# Searching among crystals that contain tantalum for a given elastic constant C44

The search concerns 10 crystals that contain tantalum, and the goal is an elastic constant C44 of 149.8 GPa, within 5.0 GPa. With PET-OMAD-S in UPET, the candidates are calculated one at a time.

For every candidate the formation energy is already known from earlier calculations. The table below collects these values.

\begin{tabular}{lr}
\hline
candidate & formation energy (eV/atom) \\
\hline
Ta3W2C5 (I4/mmm) & -0.324 \\
Ta6CN2 (P312) & -0.959 \\
TaZnSb2 (R3m) & 0.576 \\
TaCu3S4 (P-43m) & -0.630 \\
TiTaCu2 (P-6m2) & 0.172 \\
HfTaN2 (P-3m1) & -1.319 \\
TiTaN2 (P-6m2) & -1.535 \\
HfTiTaN3 (P3m1) & -1.668 \\
TaSi7C8 (P3m1) & -0.171 \\
Hf4Ta5MoSi6 (P3) & -0.665 \\
\hline
\end{tabular}

Earlier results for crystals that contain tantalum show that those with a higher formation energy mostly have a lower elastic constant C44. This trend guides the choice of candidates.

We begin with TiTaCu2, which gives 35.8 GPa. This is too low, so a crystal with a lower formation energy comes next: Ta6CN2, with −0.959 eV/atom. It gives 154.5 GPa. The crystal sought is therefore this one, found within the tolerance of the target after two runs.